Screening of crystals of three elements for a specified Fermi velocity

Among 13 crystals of three elements, the crystal with a Fermi velocity of 3.569 ×10⁵ m/s, within 0.090 ×10⁵ m/s, was searched for by calculating candidates individually with PBE in VASP. Prior to these calculations, all structures were relaxed with r2SCAN. The candidates and their known mean atomic masses are listed in the table below.

| candidate | mean atomic mass (u) |
|---|---|
| TiTaC (R3m) | 80 |
| CuRuMo2 (P4mm) | 89 |
| GaCuRe2 (P4/mmm) | 126 |
| TiTaN2 (P3m1) | 64 |
| Ta2CuRu (P4mm) | 132 |
| Hg2TeSe (R-3m) | 152 |
| GaHgRe2 (P4/mmm) | 161 |
| GaAgRe2 (P4/mmm) | 138 |
| GaAuRe2 (P4/mmm) | 160 |
| TiVC (R3m) | 37 |
| In2AsN (R3m) | 80 |
| W2SiC (R-3m) | 102 |
| TiNbC (R3m) | 51 |

Earlier data for crystals of three elements suggest that the mean atomic mass and the Fermi velocity vary together: where the mean atomic mass is higher, the Fermi velocity is mostly higher as well. The choice of candidates followed this pattern. TiVC was calculated first, with a Fermi velocity of 2.661 ×10⁵ m/s. Since the value was too low, In2AsN was calculated next, its mean atomic mass of 80 u being higher. The result was 3.552 ×10⁵ m/s. As the value lies within the tolerance, this is the crystal sought, found after two runs.